# Finding the strain along [0001] under uniaxial stress that gives Si3GeC4 (P3m1) a chosen mean nearest-neighbour distance

The question is which strain along [0001] under uniaxial stress brings the mean nearest-neighbour distance of Si3GeC4 (P3m1) to 1.880 Å, within 0.001 Å. Calculations with PBEsol in Quantum ESPRESSO answer it. The set of possible settings is limited to -1.5, -0.75, 0, +0.75 and +1.5 %.

Run one is at 0 %. It gives 1.894 Å.

So far the result is too high. Since stretching a crystal usually moves its atoms apart, the next setting is -0.75 %. It gave 1.887 Å.

A straight line through the last two runs reaches the target near -1.50 %. The nearest available setting is -1.5 %. It gives 1.880 Å.

The value falls inside the tolerance. The search took three runs in all.